Here 11 films with (11-20) faces are searched for an ionisation energy of 6.2 eV, within 0.1 eV. HSE06@PBE runs in GPAW take them one after another. The crystal structures were relaxed beforehand with PBEsol. Candidates and their band gap, from earlier calculations:

| candidate | crystal structure | film | band gap (eV) |
|---|---|---|---|
| AlIn2Sb3(11-20) | P3m1 | 9.1 Å | 1.3 |
| B10Sb2P3N5(11-20) | – | 7 Å, Sb at the surface | 1.2 |
| Ag2BrCl(11-20) | R-3m | 5.9 Å | 2.1 |
| Si2Sn(11-20) | P3m1 | 8.2 Å, H-capped | 1.8 |
| SiGe(11-20) | R-3m | 5.9 Å, H-capped | 2.1 |
| Li2HCl(11-20) | R-3m | 15.0 Å | 4.7 |
| KTlBr2(11-20) | P-3m1 | 9.0 Å | 4.1 |
| Cs2BrCl(11-20) | R-3m | 5.0 Å | 5.3 |
| Li3N(11-20) | P6/mmm | 12.6 Å | 1.6 |
| MgCdSeS(11-20) | R3m | 8.3 Å | 3.0 |
| La2O3(11-20) | P-3m1 | 9.8 Å | 4.0 |

For films with (11-20) faces, a larger band gap has mostly come with a higher ionisation energy in earlier results, and the choice uses this.

First up: La2O3(11-20). Result: 5.0 eV. Below target, so Li2HCl(11-20) is chosen for its larger band gap of 4.7 eV. It yields 6.2 eV. With this result, the crystal sought is identified.